At what pressure does the lattice parameter c of CuAgO (Cmme) come to 3.495 Å, within 0.050 Å? The runs below, done with PET-OMAD-S in UPET 0.3.1, answer this. I should say that runs are possible at 0, 2.5, 5 and 10 GPa and at nothing in between.

At 0 GPa, the first calculation gave 4.081 Å.

The value so far is too high. Since pressure usually shortens the lattice parameters, the next setting belongs on the side that corrects this, so I tried 2.5 GPa, which gives 3.523 Å. This result is close enough to 3.495 Å, so no further runs are needed. The search took two runs in total.